**Films that contain sulfur: screening for a target electron affinity**

This entry records a search among 13 films that contain sulfur for one with an electron affinity of 4.0 eV, to within 0.1 eV. Candidates are calculated one after another using PBE in CP2K 2026.2. Structural relaxation was carried out separately, with PBEsol, before the present calculations.

From previous calculations, the following values of the band gap are known for the candidates.

```
candidate        crystal structure                    film  band gap (eV)
Zn3SeS2(11-20)                P3m1                   7.7 Å           2.32
Pb5Se2S3(11-20)               R-3m                   8.5 Å           1.18
ScAgS2(11-20)                  R3m                   3.7 Å           2.00
SnSeS(110)                       –   8 Å, S at the surface           0.69
Ir2SbAsS2(001)                P2_1                  11.8 Å           0.42
BaCSNCl(010)                P2_1/m                  11.4 Å           3.92
CoSbS(100)                  Pmn2_1                   3.6 Å           0.23
Hf2SO3(001)                      –  10 Å, S at the surface           2.72
Al2In2S5O(100)                  C2                   9.1 Å           0.98
Pb5TeS4(110)                  I4/m                  13.4 Å           0.82
YNbSN2(11-20)                P-6m2                   3.6 Å           1.39
KHS(010)                    P2_1/m                   7.3 Å           3.02
Hg2SeS(010)                     Cm                   6.4 Å           1.23
```

Among films that contain sulfur, a larger band gap has in earlier results mostly gone with a smaller electron affinity, and the selection is made accordingly.

The search began with YNbSN2(11-20). Its electron affinity came out as 4.8 eV. Too high. Following the rule of thumb, Zn3SeS2(11-20) was chosen next for its larger band gap of 2.32 eV, and it gave 3.6 eV. Drawing a straight line through the previous two results pointed to a band gap of about 2.01 eV. Among those left, ScAgS2(11-20) (2.00 eV) was closest. Its result was 3.9 eV. This identifies the crystal in question, and no further candidates were examined.